Which share of As replaced by Sb brings the lattice parameter a of AlIn4As2P3 (Cm) to 7.32 Å? We accept results within 0.01 Å. Each run is done with UPET at the PET-MAD-S 1.6 level. Runs are only possible at 0, 25, 50, 75 and 100 %.

Starting point: 25 %. This gives 7.26 Å. We are below the target. With one point the direction is unclear, so the next run is at 0 %. It yields 7.21 Å. A linear estimate from the last two points puts the target near 55 %. We run 50 %, the closest setting. It gives 7.32 Å. Result: 50 % gives 7.32 Å, which meets the target.

This table gathers all runs described so far. Each row is one run, in order.

```
share replaced (%)  a (Å)
25                   7.26
0                    7.21
50                   7.32
```